The question is which share of Al replaced by Ga gives LiAlO2 (R-3m) a mean nearest-neighbour distance of 2.0611 Å, to within 0.0040 Å. I answered it with PBE calculations in the unnamed code. Runs are only available at 0, 33.3, 66.7 and 100 %.

The first run, at 33.3 %, gives 1.9827 Å.

That falls short, and the direction isn't clear from one run. At 100 % I get 2.0595 Å.

This is within the tolerance, and the search is done.